Calculations with PBEsol in VASP are used to determine the biaxial strain in the (0001) plane at which Al2GaIn2N5 (R3m) has a volume per atom of 12.363 Å³, to within 0.050 Å³. It should be kept in mind that the calculations were restricted to -2.4, -1.2, 0, +1.2 and +2.4 %.

The search opens with a run at 0 %, which gives 12.582 Å³. The current value is too high, and the physics offers a clear guide here: stretching a crystal usually gives it more volume. Following this, the search turns to -2.4 %, where the value is 12.130 Å³.

A straight line through the last two runs reaches the target at about -1.2 %. The nearest available setting is -1.2 %, which gives 12.355 Å³. That result is close enough to the target, so no further runs are needed. In total the search took three runs.

The runs discussed so far are gathered below, arranged in the sequence in which they were performed.

\begin{tabular}{lr}
\hline
strain (\%) & volume per atom (Å³) \\
\hline
0 & 12.582 \\
-2.4 & 12.130 \\
-1.2 & 12.355 \\
\hline
\end{tabular}